At which biaxial strain in the (100) plane does the volume per atom of NaLiMg2F6 (Amm2) come to 10.48 Å³, within 0.03 Å³? We answer this with PBEsol calculations in VASP 6.6.1. Runs are available at -2, -1, 0, +1 and +2 % and at no other setting.

Our first run uses +1 % and returns 10.64 Å³.
With the value too high, the study turns to the side that the physics favours, because stretching a crystal usually gives it more volume. It runs 0 % and obtains 10.47 Å³.
At 0 %, we obtain 10.47 Å³, within the tolerance of the target, after two runs.
From an interpolation between the runs, we estimate that +0.06 % gives exactly 10.48 Å³.